Setting the density of Sc3InN4 (P2_1/m) by varying the strain along [100] under uniaxial stress

Sought: the strain along [100] under uniaxial stress that brings the density of Sc3InN4 (P2_1/m) to 5.302 g/cm³, within 0.005 g/cm³. Each run uses PBE in Quantum ESPRESSO. Runs are restricted to -1.5, -0.75, 0, +0.75 and +1.5 %, and the search is confined to these settings.

A first run at -0.75 % yields 5.372 g/cm³. It is known that stretching a crystal usually lowers its density. Because the current value is too high, the next run used +0.75 % and obtained 5.327 g/cm³. The last two runs, joined by a straight line, point to about +1.58 %. At +1.5 %, the nearest available setting, the result is 5.303 g/cm³. That result is within the tolerance, and the search stops after three runs.